We have 9 crystals of space group P-4m2 and want one whose elastic constant C33 is 129.3 GPa, give or take 10.0 GPa. The elastic constant C33 is calculated with PET-OMAD-S in UPET, one candidate at a time. Here is the volume per atom of every candidate, as found in earlier calculations.

\begin{tabular}{lr}
\hline
candidate & volume per atom (Å³) \\
\hline
Zn6Te5Se & 27.0 \\
Al3InSb4 & 30.4 \\
Al2AsN & 15.7 \\
SnC3 & 10.2 \\
B2AsN & 9.5 \\
Ga2AsN & 16.4 \\
Zr2Al3In3 & 19.3 \\
In3AgAs2Se2 & 27.8 \\
MgCdTe2 & 33.8 \\
\hline
\end{tabular}

We lean on earlier results for crystals of space group P-4m2, in which a larger volume per atom mostly goes together with a lower elastic constant C33. The first candidate is B2AsN, and it gives 342.3 GPa. Too high. Going to a larger volume per atom, we tried Zn6Te5Se (27.0 Å³) and got 70.0 GPa. Since we fell short, the next candidate is Zr2Al3In3, whose volume per atom is smaller at 19.3 Å³. It comes out at 126.2 GPa. That matches the target of 129.3 GPa, so this crystal is our answer and the search is done.